### Locating the pressure at which Hf2SiC (Pmmn) reaches a target lattice parameter c

The question here is at which pressure the lattice parameter c of Hf2SiC (Pmmn) reaches 7.424 Å, within 0.008 Å. We answer it with r2SCAN calculations in the unnamed code. We can run the calculation at 0, 3, 6 and 12 GPa, and at no other setting.

The first run, at 3 GPa, gives 7.470 Å.

The result so far is too high, and pressure usually shortens the lattice parameters. On that basis the search continues with 6 GPa, which returns 7.427 Å.

That is close enough to the target of 7.424 Å, and the search stops after two runs.